**Selection among crystals of space group Immm by bulk modulus**

Calculations with PBEsol in the unnamed code, performed for one candidate at a time, were used to find which of 11 crystals of space group Immm has a bulk modulus of 73.0 GPa, within 9.0 GPa. Earlier calculations provide the volume per atom for every candidate, as given below.

```
candidate,volume per atom (Å³)
In2Se3,26.04
CoNi4Si10,12.84
Zr3CN2,12.11
NbWSi2,14.81
Hf3CN2,11.69
Ni2Mo,11.88
Nb2PtSi2,15.09
WSi3O8,8.74
Hf2SiSnO8,11.20
Ti3CN2,9.48
Mg2SnS3,19.85
```

The choice of the next candidate was based on earlier results for crystals of space group Immm, in which a larger volume per atom mostly accompanies a lower bulk modulus.

Starting with Hf3CN2, we obtain a bulk modulus of 271.6 GPa. With the value above the target, we turned to In2Se3, whose volume per atom is larger at 26.04 Å³, giving 35.6 GPa. The result falls short of the target. Moving to a smaller volume per atom, we calculated Mg2SnS3 (19.85 Å³) and obtained 69.7 GPa. This crystal is therefore the one sought, and the search ended after three runs.